Which of 11 crystals that contain silicon has an elastic constant C33 of 182.1 GPa, within 7.0 GPa? The elastic constant C33 is calculated with SevenNet-l3i5 in SevenNet 0.13.0, one candidate at a time. Earlier calculations supply the volume per atom for all candidates, which are listed here.

| candidate | structure | volume per atom (Å³) |
|---|---|---|
| Co3NiSi3Ge | R3 | 11.388 |
| Si5Sn | P3m1 | 22.692 |
| Zr2TiSiO8 | I-4m2 | 12.000 |
| CoPt2W2Si4 | P3m1 | 15.870 |
| Ni3PtSi2Ge2 | P4mm | 13.335 |
| Co3PdSi4 | R3 | 11.747 |
| CoRuSi2Sb2 | R3m | 17.285 |
| Si5Ge7 | P3m1 | 22.339 |
| MgMn2Ni4Si | R-3m | 12.148 |
| SiGeSn2O6 | R3 | 14.905 |
| CoNiPt2Si8 | R3m | 14.471 |

Within crystals that contain silicon, volume per atom and elastic constant C33 mostly move in opposite directions in earlier results, with a larger volume per atom giving a lower elastic constant C33. This guides which candidate comes next.

1. The first calculation, for Zr2TiSiO8, gives 390.8 GPa.
2. That lies above the target. Choosing a larger volume per atom leads to Si5Ge7, at 22.339 Å³, which gives 120.3 GPa.
3. The value falls short, so the next candidate has a smaller volume per atom: CoRuSi2Sb2 (17.285 Å³), giving 183.9 GPa.

This crystal is the one that was looked for, so the search ends here.